Searching crystals of space group C2/m for a given maximum zone-centre phonon frequency without LO shift

Which of 10 crystals of space group C2/m has a maximum zone-centre phonon frequency without LO shift of 555.7 cm⁻¹, within 20.0 cm⁻¹? I calculate the maximum zone-centre phonon frequency without LO shift with PET-OMat-S in UPET, one candidate at a time.

The mean atomic mass is known for all candidates. The table below shows it.

\begin{tabular}{lr}
\hline
candidate & mean atomic mass (u) \\
\hline
HfTiMo2Si4 & 66.32 \\
WSi3O8 & 33.01 \\
YSc4N5 & 33.88 \\
Ti5MoC6 & 33.95 \\
YSc8AlGa2N12 & 32.63 \\
Na2CoSiO4 & 24.62 \\
Ti2SiTe6 & 98.82 \\
Zr2NbWC4 & 63.40 \\
Ge & 72.63 \\
HfTiO4 & 48.39 \\
\hline
\end{tabular}

Earlier results for crystals of space group C2/m show that those with a higher mean atomic mass mostly have a lower maximum zone-centre phonon frequency without LO shift. I use this to choose the next candidate. For HfTiO4, the first candidate, I get a maximum zone-centre phonon frequency without LO shift of 768.7 cm⁻¹. Since the value is too high, I move to HfTiMo2Si4, whose mean atomic mass is higher at 66.32 u. The result is 438.5 cm⁻¹. I draw a straight line through the last two points and read off a mean atomic mass of about 59.96 u. Among those left, Zr2NbWC4 (63.40 u) is nearest, and I get 660.4 cm⁻¹. After three runs, I have not found the crystal I am looking for. The results so far and the rule that guided the search put its mean atomic mass between 63.40 u and 66.32 u, but none of the candidates I have not yet tried falls in that range. The closest result was for Zr2NbWC4, at 660.4 cm⁻¹.